# A hunt through antimony-doped crystals for a given substitution energy

Which of 12 antimony-doped crystals has a substitution energy of 0.848 eV, within 0.200 eV? We calculate the substitution energy of one candidate at a time with SevenNet-l3i5 in SevenNet 0.13.0. From earlier calculations, the change in volume per atom of each candidate is known. The values are as follows.

| candidate | crystal structure | defect | change in volume (%) |
|---|---|---|---|
| Mg2MnSe3 | Immm | Sb-doped, cell of 36 atoms | 1.626 |
| Si3Ge4Sn | P-43m | Sb-doped, cell of 32 atoms | 0.174 |
| Si7Ge3 | Imm2 | Sb-doped, cell of 30 atoms | 1.393 |
| MgZn2O3 | Cmc2_1 | Sb-doped, cell of 24 atoms | 3.963 |
| Sr2TiSnO6 | I4/m | Sb-doped, cell of 40 atoms | 0.263 |
| MgZnO2 | Pm | Sb-doped, cell of 24 atoms | 4.429 |
| Ge2Sn | P3m1 | Sb-doped, cell of 24 atoms | 0.442 |
| Hf3N4 | I-43d | Sb-doped, cell of 28 atoms | 2.045 |
| W3Si4Ge2 | C2/m | Sb-doped, cell of 27 atoms | 2.389 |
| MgO | rock salt | Sb-doped, cell of 32 atoms | 6.785 |
| SiGe5N8 | Pm | Sb-doped, cell of 28 atoms | 2.671 |
| HfGeSn2N4 | Cm | Sb-doped, cell of 32 atoms | 2.777 |

Earlier results for antimony-doped crystals show that those with a larger change in volume per atom mostly have a higher substitution energy as well. This trend guides the choice of candidates. First up is Sb-doped SiGe5N8, yielding 2.436 eV. Too high. We turn to Sb-doped Si7Ge3, whose change in volume per atom is smaller at 1.393 %, and obtain 0.859 eV. The result meets the target of 0.848 eV, so this crystal is the answer.